Take 13 films with (111) faces. We're looking for a surface energy of 2.0 J/m², to within 0.1 J/m². We compute one candidate at a time, with LDA in Quantum ESPRESSO. Each candidate has a known mean nearest-neighbour distance from earlier calculations. They are listed below.

| candidate | crystal structure | film | mean nearest-neighbour distance (Å) |
|---|---|---|---|
| Au(111) | fcc | 4.7 Å | 2.86 |
| Cs2TeCl6(111) | Fm-3m | 5.8 Å | 2.74 |
| K2Se(111) | antifluorite | 17.2 Å | 3.22 |
| Cu2O(111) | Pn-3m | 9.7 Å | 1.81 |
| YSn3(111) | Cu3Au type | 8.0 Å | 3.16 |
| FeNi3(111) | Cu3Au type | 4.0 Å | 2.36 |
| Ag3Hg(111) | Cu3Au type | 7.1 Å | 2.85 |
| PbF2(111) | fluorite | 17.0 Å | 2.45 |
| ZnPt3(111) | Cu3Au type | 6.7 Å | 2.68 |
| Ni(111) | fcc | 4.0 Å | 2.38 |
| Nb(111) | bcc | 4.7 Å | 2.55 |
| In(111) | fcc | 10.7 Å | 3.19 |
| Al(111) | fcc | 20.9 Å | 2.82 |

Earlier results on films with (111) faces tell us something. Mean nearest-neighbour distances and surface energies mostly move in opposite directions there. A larger mean nearest-neighbour distance points to a lower surface energy. That guides the search.

Start with In(111). It comes out at 0.4 J/m².

The value is too low, so we move to a smaller mean nearest-neighbour distance. We take Nb(111) (2.55 Å) and get 2.8 J/m².

Put a straight line through the last two results. It puts the target at a mean nearest-neighbour distance of about 2.76 Å. Of those left, Cs2TeCl6(111) comes closest, at 2.74 Å. It gives 0.1 J/m².

A linear estimate from the last two results says: mean nearest-neighbour distance near 2.61 Å. The nearest candidate left is ZnPt3(111), with 2.68 Å. Result: 1.9 J/m².

This crystal fits. The search ends here.